## A target formation energy sought within crystals of space group P-62m that contain tin

The aim is to identify, among 10 crystals of space group P-62m that contain tin, one whose formation energy equals -0.52 eV/atom within 0.02 eV/atom. Each candidate is calculated separately in VASP using PBE.

The values of the mean atomic mass, known beforehand for all candidates, are given in the table below.

```
candidate     mean atomic mass (u)
Ti6Sn2B                         59
Zr6Sn2B                         88
Ni6Sn2C                         67
Tm3Mn9Si2Sn3                    83
ZrNiSn                          90
Co6Sn5B2                        75
CrAl9Si5Sn3                     44
Ni6Sn2P                         69
YGaSn                           92
Hf6Sn2B                        147
```

The search is guided by earlier results for crystals of space group P-62m that contain tin: in these, a higher mean atomic mass is mostly accompanied by a lower formation energy. Zr6Sn2B is taken as the starting candidate, and its formation energy is found to be -0.49 eV/atom. With the value too high, YGaSn is chosen next for its higher mean atomic mass of 92 u. The calculation returns -0.53 eV/atom. This crystal therefore meets the target of -0.52 eV/atom within the tolerance and is the one sought.